At which share of Br replaced by I does the volume per atom of CsRbBrCl (P4mm) reach 36.008 Å³, within 0.200 Å³? We answer this with PBEsol calculations in ABINIT 10.8.3. Only the settings 0, 33.3, 66.7 and 100 % can be used.

The first run, at 100 %, gives 37.668 Å³. The starting setting was at the edge of the range, and its value is too high. So the search can only move one way. Next is 66.7 %, with a result of 36.564 Å³. That moved toward the target but fell short. At 33.3 %, further on, the result is 35.322 Å³. No available setting meets the target. The results for the neighbouring settings 33.3 % and 66.7 % bracket 36.008 Å³, but both lie outside the tolerance. 66.7 % comes closest, at 36.564 Å³. Between the two, a straight line gives about 52 %.

The full list of runs is given below, in run order.

```
share replaced (%)  volume per atom (Å³)
100                               37.668
66.7                              36.564
33.3                              35.322
```